We are given 15 crystals of space group Pm and wish to find one whose density lies within 0.20 g/cm³ of 4.67 g/cm³. The density is computed for a single candidate at a time, with PET-OMat-S in UPET. The known mean atomic masses of the candidates are these.

```
candidate    mean atomic mass (u)
Fe2Te3Se                    95.58
CoNi3Si2Ge2                 54.56
Ni3PdSi2Ge2                 60.49
FeCoNiPt                    92.14
Sc3Al3GaBN8                 25.53
Si5GeP2N6                   25.65
Cr3TeO8                     34.30
Nb3VB4                      46.61
HfTi7Si7Ge                  48.92
Zr2NbNiSi4                  55.80
Ga2In2SbAs3                 89.45
B3As3N8                     26.38
CrMo3CN3                    49.23
Zn2SeS                      60.45
Al7GaN8                     23.17
```

For crystals of space group Pm, earlier results indicate that the density is mostly higher where the mean atomic mass is higher. We let this steer the search.

We begin with CoNi3Si2Ge2, and its density is found to be 7.09 g/cm³. Since the value is too high, we choose B3As3N8, with a lower mean atomic mass of 26.38 u, and obtain 4.36 g/cm³. The target has not been reached, and so the next choice is Cr3TeO8, with a higher mean atomic mass (34.30 u). This gives 4.81 g/cm³. This is the crystal we were looking for, so the search ends here.